### Selecting from crystals of four elements by maximum zone-centre phonon frequency without LO shift

Among 11 crystals of four elements, which one has a maximum zone-centre phonon frequency without LO shift of 308 cm⁻¹ (within 20 cm⁻¹)? We compute candidates singly with PBEsol in VASP 6.6.1.

We start from the bulk modulus of the candidates, which earlier calculations provide and the following table shows.

```
candidate    structure  bulk modulus (GPa)
Zn3HgTe2Se2       Pmm2                53.8
Rb2NbBiO6        Fm-3m               142.4
CdHg3TeS3         P3m1                53.4
Na2AlGaO4         C2/m               133.6
Ti3Co3Si2Ge      P-62m               195.6
Sr2HfTiO6         Amm2               152.4
SrSn2PbO6         Pmm2               144.6
ZnAl4CdO8        F-43m               194.2
KLaTi2O6        P4/mmm               190.2
Mg2TiSnO6           R3               159.9
In2Cu2SeS3          C2                72.1
```

To choose candidates, we use a trend from earlier results: among crystals of four elements, a higher bulk modulus mostly comes with a higher maximum zone-centre phonon frequency without LO shift.

1. The first candidate is Na2AlGaO4, and its maximum zone-centre phonon frequency without LO shift comes out as 583 cm⁻¹.
2. Too high, so we turn to a lower bulk modulus and pick In2Cu2SeS3 (72.1 GPa). The result is 310 cm⁻¹.

The result satisfies the target 308 cm⁻¹, so the search ends here. It takes two runs.